Finding the share of Ga replaced by B that gives GaN (zinc blende) a target mean nearest-neighbour distance

Target: a mean nearest-neighbour distance of 1.7398 Å for GaN (zinc blende), within 0.0200 Å. The share of Ga replaced by B is varied. Runs use HSE06 in VASP. Runs are available only at 0, 25, 50, 75 and 100 %.

First run: 50 %, giving 1.7022 Å. That is too low. One run does not show which way to go. A second run is made at 75 %. It gives 1.6442 Å. By a straight line through the last two results, the target lies near 34 %. So the next run is at 25 %. It gives 1.7481 Å. This is within the tolerance. The search ends.